Selecting from crystals of space group C2/m by shear modulus

Which of 9 crystals of space group C2/m has a shear modulus of 15 GPa, within 1 GPa? We calculate the shear modulus one candidate at a time with rev-vdW-DF2 in CP2K.

Previously calculated volumes per atom of the candidates are given below.

| candidate | volume per atom (Å³) |
|---|---|
| GeSeS | 21.9 |
| CdPbS2 | 24.1 |
| PbSe | 33.1 |
| TiSnSe4 | 24.7 |
| InSe | 27.3 |
| PtReS4 | 18.4 |
| PtMoS4 | 18.6 |
| PtSnSe3S | 23.2 |
| PtMoSe4 | 21.6 |

Guided by earlier results, in which crystals of space group C2/m with a larger volume per atom mostly show a lower shear modulus, the search proceeds accordingly.

CdPbS2 is tried first, with a shear modulus of 27 GPa. This is too high, so a crystal with a larger volume per atom follows: PbSe (33.1 Å³), giving 13 GPa. Too low. A smaller volume per atom is needed, so InSe (volume per atom 27.3 Å³) is calculated, giving 14 GPa. With this result, the crystal matching 15 GPa is found.